This page tracks a search through 8 crystals of three elements for an elastic constant C11 of 97 GPa within 10 GPa, with each candidate calculated separately in VASP at the BLYP level.

From previous calculations we already know the volume per atom of each candidate. These values are listed here.

| candidate | volume per atom (Å³) |
|---|---|
| BaTaO3 (cubic perovskite) | 14.600 |
| BaZrO3 (cubic perovskite) | 15.682 |
| V2FeMo (Heusler) | 13.582 |
| BaTiO3 (cubic perovskite) | 13.570 |
| TiNbAl2 (P4/mmm) | 17.139 |
| LiZnAs (half-Heusler) | 18.798 |
| V2FeW (Heusler) | 13.726 |
| LiZnP (half-Heusler) | 16.742 |

The choice is guided by a pattern seen in earlier results for crystals of three elements: a larger volume per atom mostly comes with a lower elastic constant C11. The search begins with V2FeW, at 387 GPa. Because the result is too high, we choose LiZnAs next, whose volume per atom of 18.798 Å³ is larger. Its value is 90 GPa. This is the crystal we were looking for, so the search ends here, after two runs.